**Screening crystals that contain sulfur for a target effective hole mass**

Which of 13 crystals that contain sulfur has an effective hole mass of 0.13 mₑ, within 0.02 mₑ? The effective hole mass is calculated for one candidate at a time with PBEsol in VASP. Earlier calculations give the band gap of each candidate, as listed below.

| candidate | band gap (eV) |
|---|---|
| TiSiS4 (I4_1/amd) | 0.829 |
| SiS2 (P4_12_12) | 2.125 |
| Zn2HgSe2S (I-4m2) | 0.371 |
| Ca4Se3S (Pm-3m) | 1.940 |
| Tl3AsS3 (R3m) | 0.717 |
| BaAg2GeS4 (I-42m) | 0.504 |
| Cd4Te2SeS (Amm2) | 0.391 |
| Mg3CdS4 (P-43m) | 2.619 |
| ZnIn2S4 (P-42m) | 1.463 |
| ZrHf3S8 (I-42m) | 0.944 |
| Zn3CdS2O2 (Amm2) | 0.848 |
| SrAgSF (P4/nmm) | 1.220 |
| Pb2TeS5 (C2/c) | 0.435 |

In earlier results for crystals that contain sulfur, band gap and effective hole mass have mostly risen together, a larger band gap going with a larger effective hole mass. This helps decide which candidate to try.

1. First, Zn3CdS2O2 is calculated. Its effective hole mass is 0.36 mₑ.
2. The result is above the target. The next candidate, Zn2HgSe2S, has a smaller band gap of 0.371 eV and gives 0.12 mₑ.

This meets the target: Zn2HgSe2S gives 0.12 mₑ. In all, two runs were needed.